Target: ionisation energy of GeSnI4 (single layer) equal to 5.781 eV (tolerance 0.009 eV). Varied: biaxial strain in its plane. Method: PBE, GPAW. The permitted settings are -1.5, -0.75, 0, +0.75 and +1.5 %. No other values can be requested.

At -1.5 %, the first calculation yields 5.731 eV.

0 % is run second. The first run used an extreme setting and gave too low a value, which leaves only settings on one side. The value for 0 % is 5.820 eV.

A linear estimate based on the last two runs gives -0.66 %. The closest available setting is -0.75 %. It yields 5.775 eV.

That lies within the tolerance, so no further runs are made.